We want to find, among 10 crystals that contain tungsten, a crystal whose minimum direct gap is 1.800 eV, allowing 0.040 eV. The minimum direct gap is calculated for one candidate after another with PW91 in GPAW. The crystal structures were relaxed beforehand with rev-vdW-DF2. We already know the mean atomic mass of all candidates, as follows.

| candidate | structure | mean atomic mass (u) |
|---|---|---|
| WMoTe4 | P-6m2 | 131.7 |
| WS2 | P6_3/mmc | 82.7 |
| W3MoTe4Se4 | P3m1 | 122.8 |
| W3MoTe3Se5 | P3m1 | 118.8 |
| WMoTe3Se | C2/m | 123.6 |
| WSeS | P-3m1 | 98.3 |
| WMoTe2Se2 | P3m1 | 115.5 |
| W2Mo2Te7Se | P3m1 | 127.6 |
| WTeS | P-3m1 | 114.5 |
| WMoTe3S | P3m1 | 115.8 |

Among crystals that contain tungsten, a higher mean atomic mass has mostly gone with a smaller minimum direct gap in earlier results. We use this to decide which candidate to try.

1. The search begins with W2Mo2Te7Se, whose minimum direct gap turns out to be 0.693 eV.
2. Since the value is too low, we pick a candidate with a lower mean atomic mass. That is WSeS, at 98.3 u, which yields 1.726 eV.
3. The value falls short, so we go to WS2, whose mean atomic mass of 82.7 u is lower. We obtain 1.797 eV.

This crystal satisfies the requirement, and we can stop after three runs.